### Which of the crystals of space group I4/mmm reaches the wanted static permittivity

This section follows a search through 9 crystals of space group I4/mmm for a static permittivity of 8.0, with a tolerance of 0.3, where each candidate was calculated in turn with PBE in Quantum ESPRESSO. The following table gathers the band gap of the candidates, taken from earlier calculations.

```
candidate  band gap (eV)
CaC2               1.346
MgC2               1.764
Li2PtH4            1.907
Li2PdH4            1.306
Na4BrCl3           4.675
Al2O3              4.306
SrC2               1.681
Zr2N2O             1.591
Na2PtH4            2.150
```

Earlier results for crystals of space group I4/mmm show that those with a larger band gap mostly have a lower static permittivity, and this guided the choice of candidates.

The first candidate is CaC2, whose static permittivity comes out as 10.5.

The value is too high, which points to a crystal with a larger band gap, and MgC2, whose band gap is 1.764 eV, yields 30.5.

Contrary to the rule of thumb, MgC2 takes the value further from the target, which shows that the band gap does not decide everything, and the search continues. Since the result lies above the target, the next candidate has a larger band gap. It is Na4BrCl3, at 4.675 eV, and it gives 7.2.

From a straight line through the last two results, the target should lie at a band gap of about 4.575 eV. Among the remaining crystals, Al2O3, at 4.306 eV, is closest and gives 7.9.

The value is close enough to 8.0 to identify this crystal as the one sought, after four runs.